Among 9 crystals of space group Pmm2, we seek one with a shear modulus of 31.31 GPa, allowing a deviation of 2.00 GPa. Each candidate is calculated separately with PET-OMat-S, using UPET 0.3.1.

The table below shows the volume per atom of every candidate, as known from earlier calculations.

| candidate | volume per atom (Å³) |
|---|---|
| Fe3Ni4Pd2Pt3 | 13.1 |
| In2Co3Pd3Sb2 | 17.6 |
| CoCu2Pt2Rh | 13.5 |
| Fe2Ni3Pd2Ir | 12.8 |
| MnFe2Ni6Pd3 | 12.4 |
| ZrTaSiGe | 17.6 |
| LiScTeS | 22.7 |
| Zn3HgSe2S2 | 23.4 |
| AlGaInSb3 | 32.2 |

Since earlier results for crystals of space group Pmm2 show that those with a larger volume per atom mostly have a lower shear modulus, the volume per atom served as a guide in choosing the next candidate.

The search begins with Zn3HgSe2S2, and the calculation gives 25.16 GPa. Since the value lies below the target, the search moves to a smaller volume per atom and takes LiScTeS (22.7 Å³), which yields 30.38 GPa. With this the search ended, since this crystal meets the target of 31.31 GPa, after two runs in total.